Here the task is to find, among 14 films with (010) faces that contain selenium, a crystal whose ionisation energy is 4.863 eV, with a tolerance of 0.060 eV. Each candidate is calculated separately with PBEsol, running Quantum ESPRESSO.

I start from the band gap of the candidates, which is known from earlier calculations:

| candidate | crystal structure | film | band gap (eV) |
|---|---|---|---|
| Pb5Te2Se2S(010) | R3m | 6.6 Å | 0.50 |
| Cd3Te2Se(010) | Imm2 | 13.5 Å | 1.06 |
| Hg5Te4Se(010) | Cm | 6.8 Å | 0.71 |
| Zn5TeSe3S(010) | Imm2 | 6.0 Å | 1.50 |
| Sb2TeSeS(010) | P2_1/m | 4.1 Å | 1.62 |
| AgAuSe2(010) | – | 8 Å, Ag at the surface | 0.18 |
| Sb4Te5Se(010) | C2/m | 4.2 Å | 1.13 |
| Cu2SiSeS2(010) | Imm2 | 5.5 Å | 0.65 |
| MgZn2Te2Se(010) | Imm2 | 6.4 Å | 1.43 |
| MgCd3Se2S2(010) | Cm | 8.4 Å | 1.81 |
| Zn2SeS(010) | Pmc2_1 | 6.7 Å | 1.84 |
| Pb6Te3Se2S(010) | C2/m | 13.2 Å | 0.69 |
| Sn2Pb3Te3Se2(010) | Imm2 | 9.4 Å | 0.36 |
| ZnCd3Se4(010) | Cm | 4.2 Å | 2.25 |

Earlier results for films with (010) faces that contain selenium show that those with a larger band gap mostly have a higher ionisation energy. I use this to guide my choice.

My first choice is MgZn2Te2Se(010), with a result of 5.191 eV. Since the value lies above the target, I choose a crystal with a smaller band gap. This is Cd3Te2Se(010) (1.06 eV), which gives 5.329 eV. The rule of thumb does not hold for Cd3Te2Se(010), whose result moved away from the target. Evidently the band gap is not everything. The search goes on. Since the value lies above the target, I choose a crystal with a smaller band gap. This is Pb5Te2Se2S(010) (0.50 eV), which gives 4.577 eV. From a linear estimate based on the last two results, the target should lie near a band gap of 0.71 eV. The closest remaining candidate is Hg5Te4Se(010) (0.71 eV). It gives 4.960 eV. A straight line through the last two results puts the target at a band gap of about 0.66 eV. Of the crystals left, Cu2SiSeS2(010) comes nearest, at 0.65 eV, and it gives 4.866 eV. That is within the tolerance, so this is the crystal I was looking for.